At what pressure does the lattice parameter b of AlGa2In3N6 (Cm) reach 3.312 Å, within 0.004 Å? Calculations with rev-vdW-DF2 in CP2K 2026.2 were used to find out. Calculations are available only at the following settings: 0, 4, 8 and 12 GPa.

At 0 GPa, the starting point, the result is 3.370 Å. The value so far is too high. Since pressure usually shortens the lattice parameters, the next setting to try is 4 GPa, which gives 3.339 Å. A straight-line estimate through the last two runs lands at about 7.5 GPa. Since 8 GPa is the nearest available setting, that was run next, giving 3.311 Å. That is close enough to the target of 3.312 Å, and the search ends.

Each run discussed above appears in the table below, in the order it was performed.

```
pressure (GPa)  b (Å)
0               3.370
4               3.339
8               3.311
```